## The pressure at which WMoO6 (Amm2) reaches a given refractive index

This part of the data set asks at which pressure the refractive index of WMoO6 (Amm2) reaches 2.420, within 0.004. The answer comes from calculations with PBE in VASP 6.6.1. Calculations exist at 0, 1.5, 3, 4.5 and 6 GPa. Settings in between were not run.

The first run, at 0 GPa, gives 2.384. The search started at one end of the available settings. That first value is too low, so the remaining candidates all lie on one side, and 3 GPa comes next. Its result is 2.434. A linear estimate from the last two runs gives about 2.2 GPa. The next run is therefore at 1.5 GPa, the nearest available setting, and the result is 2.412. No available setting gives a result close enough to 2.420. The target lies between the results of two neighbouring settings, 1.5 GPa and 3 GPa, and neither is within the tolerance. 1.5 GPa comes closest, with 2.412. On a straight line between the two results, the target falls at about 2.0 GPa.